Screening crystals of space group I4/mmm for a wanted value of the volume per atom

The volume per atom is to be calculated with PET-MAD-S 1.6 in UPET 0.3.1, one crystal at a time, until one of 15 crystals of space group I4/mmm is found with a value of 36.392 Å³, within 1.000 Å³. For every candidate, the mean atomic mass is known in advance:

| candidate | mean atomic mass (u) |
|---|---|
| Ba2Bi | 161 |
| BaIr2B2 | 109 |
| CuAu2Sb2 | 140 |
| Sn5Te3S2 | 104 |
| Mg2ZnN2 | 28 |
| Ru3W2 | 134 |
| TeSe | 103 |
| Ti4AlSi3 | 38 |
| SrLaBi | 145 |
| Al3Ni | 35 |
| NbAl3 | 43 |
| TiTa2N3 | 75 |
| K2MgCl4 | 35 |
| ZnCd2N2 | 64 |
| Ta2W3CN4 | 98 |

Earlier results for crystals of space group I4/mmm show that those with a higher mean atomic mass mostly have a larger volume per atom. This guides the choice of the next candidate. The first candidate is Ta2W3CN4, with a volume per atom of 10.711 Å³. The value is too low. We move to a higher mean atomic mass and take SrLaBi (145 u), which gives 36.303 Å³. The deviation is within the tolerance. The crystal sought has therefore been found after two runs.